To find which of 9 crystals that contain oxygen reaches a minimum direct gap of 5.52 eV within 0.20 eV, we ran MS-B86bl calculations in VASP 6.6.1, one candidate at a time. All calculations started from structures that had been relaxed with r2SCAN. The candidates and their already known mean atomic masses were as follows.

| candidate | structure | mean atomic mass (u) |
|---|---|---|
| ZnO | R3m | 41 |
| InGaZnO4 | R3m | 45 |
| CaMgO2 | Pmmn | 24 |
| Al2O3 | C2/m | 20 |
| In2O3 | C2/m | 56 |
| MgZnO2 | Pmmn | 30 |
| Ga2O3 | C2/m | 37 |
| MgCdO2 | Pmmn | 42 |
| CoBiO3 | R3m | 63 |

Among crystals that contain oxygen, a higher mean atomic mass had mostly gone with a smaller minimum direct gap in earlier results, and we chose candidates accordingly. A first calculation for Ga2O3 gave 2.69 eV. This was too low, so a crystal with a lower mean atomic mass came next: Al2O3, whose mean atomic mass is 20 u. It gave 5.56 eV. This was the crystal we were looking for, so the search ended after two runs.